Using r2SCAN in Quantum ESPRESSO, the pressure is varied until the minimum direct gap of MgCdHF3 (Cmcm) lies within 0.04 eV of 5.43 eV. The crystal structures had been relaxed with PBEsol before these calculations. Only the settings 0, 3, 6, 9 and 12 GPa were available for the runs.

The first run, at 12 GPa, gives 5.92 eV. Starting at the edge of the range produced a result that was too high. The search therefore continues on the one remaining side with 9 GPa, for which the calculation gives 5.77 eV. Drawing a straight line through the last two results puts the target at about 2.2 GPa. Of the available settings, 3 GPa is nearest, and it gives 5.42 eV. With this value inside the tolerance, the search stops after three runs.